## How to find the thickness of a film with (001) faces that gives MgTa2O6 (P4_2/mnm) a wanted band gap

Here we search for the thickness of a film with (001) faces that gives MgTa2O6 (P4_2/mnm) a band gap of 2.75 eV, with a tolerance of 0.02 eV, by running PBE calculations in CP2K 2026.2. The structures used here were relaxed beforehand with PBEsol, another method. Runs are available at 4.6, 9.2, 13.8 and 18.4 Å and at no other settings.

To begin, we try 18.4 Å. The result is 2.79 eV.

The value from the first run, made at the end of the range, is too high. The remaining settings all lie on one side, so 13.8 Å comes next. It yields 2.74 eV.

This lies within the tolerance, so we are done.